Among 11 crystals of three elements, one with a band gap of 4.36 eV, within 0.09 eV, is sought. Calculations use PBEsol in FLEUR MaX-R8.1, one candidate per run. Each candidate's mean atomic mass is available in advance, as listed:

| candidate | structure | mean atomic mass (u) |
|---|---|---|
| NiPd2Pt2 | Cm | 132.3 |
| BAsO4 | I-4 | 25.0 |
| BeHgS2 | P-4m2 | 68.4 |
| RbAg3Cl4 | Pm-3m | 68.9 |
| YInN2 | R3m | 57.9 |
| LaFeO3 | cubic perovskite | 48.6 |
| MgSnTe2 | R-3m | 99.6 |
| Ti4AlCu3 | I4/mmm | 51.1 |
| NaTaO3 | P4/mbm | 50.4 |
| Mg2CdO3 | I4/mmm | 34.8 |
| LiAuSe | P6_3/mmc | 94.3 |

Earlier results for crystals of three elements show that a higher mean atomic mass mostly goes with a smaller band gap. This guides the choice among crystals of three elements. The first candidate is YInN2, with a band gap of 0.70 eV. The last value is too low. Moving to a lower mean atomic mass, the next candidate is BAsO4, with 25.0 u. It gives 4.42 eV. This crystal meets the target of 4.36 eV within tolerance. The search ends after two runs.